## Search among crystals that contain scandium for a target formation energy

To identify which of 11 crystals that contain scandium reaches a formation energy of -0.815 eV/atom, within 0.050 eV/atom, the candidates are calculated in turn with PET-OMAD-S in UPET. Earlier calculations give the following values of the mean nearest-neighbour distance for the candidates.

| candidate | mean nearest-neighbour distance (Å) |
|---|---|
| YSc2AlN4 (Pmmm) | 2.170 |
| ScTaAl2As2 (F222) | 2.675 |
| Sc4AlInN6 (C2) | 2.166 |
| Sc4AgRh3 (Im-3m) | 2.795 |
| ScTaGe4 (F222) | 2.670 |
| ScInSn2 (Heusler) | 3.174 |
| Sc3Al2GaN6 (Cm) | 1.949 |
| ScNbSi2 (Pmc2_1) | 2.524 |
| La2Sc2SiPb (I4mm) | 3.002 |
| Sc6GaN7 (R-3m) | 2.210 |
| YSc2AlN4 (Cccm) | 2.189 |

It is known from earlier results for crystals that contain scandium that the formation energy is mostly higher when the mean nearest-neighbour distance is larger. The search is directed accordingly.

1. ScTaAl2As2 is calculated first and yields -0.461 eV/atom.
2. Since the target has been exceeded, ScNbSi2 is chosen for its smaller mean nearest-neighbour distance of 2.524 Å, and it gives -0.806 eV/atom.

The target is met by this crystal, so no further candidates are examined.